Out of 10 crystals of space group P-1, I looked for one with a volume per atom of 38.7 Å³, within 0.6 Å³. Each candidate was calculated in turn using PET-OMAD-S in UPET.

The mean atomic mass was already available for all the candidates and is listed below.

\begin{tabular}{lr}
\hline
candidate & mean atomic mass (u) \\
\hline
TaVSe5 & 89.54 \\
RuP4 & 44.99 \\
RuSb4 & 117.62 \\
LaYN2 & 63.96 \\
La3SiI5 & 119.92 \\
Sc2Al3GaN6 & 27.05 \\
WSe3 & 105.19 \\
HfWO4 & 71.05 \\
Si4GeSn & 50.61 \\
Cd2B2O5 & 36.27 \\
\hline
\end{tabular}

Among crystals of space group P-1, previous results show that the volume per atom is mostly larger where the mean atomic mass is higher, so the choice was guided by the mean atomic mass. I began with RuP4, which gives 15.3 Å³. As this is too low, a crystal with a higher mean atomic mass was needed, and RuSb4, at 117.62 u, gives 25.1 Å³. The result falls short of the target, so La3SiI5 was chosen for its higher mean atomic mass (119.92 u). It gives 39.1 Å³. The result is within the tolerance of the target, which means this is the crystal being looked for. The search took three runs.